# SiO2 (rutile) and biaxial strain in the (001) plane: a step-by-step search for a wanted maximum zone-centre phonon frequency without LO shift

Here we search for the biaxial strain in the (001) plane that brings the maximum zone-centre phonon frequency without LO shift of SiO2 (rutile) to 962 cm⁻¹, to within 4 cm⁻¹. Each trial is a calculation with PBEsol in Quantum ESPRESSO 7.5. Only -2, -1, 0, +1 and +2 % are available as settings for the runs, and any answer must be chosen from among them.

Our first calculation, at 0 %, yields 927 cm⁻¹. That lies below the target, and one run alone cannot tell us the direction. A second run at +2 % gives 889 cm⁻¹. Using a straight line through the last two points, we estimate that the target lies at about −1.8 %. The run at −2 %, the nearest available setting, yields 970 cm⁻¹. The target is bracketed by the runs at −2 % and 0 %. A run at −1 %, between them, gives 948 cm⁻¹. Since −2 % and −1 % are neighbours and the target 962 cm⁻¹ lies between their results, there is nothing left to try, and neither result is close enough. The best we can offer is −2 %, with 970 cm⁻¹. A straight line through the two results reaches the target at roughly −1.6 %.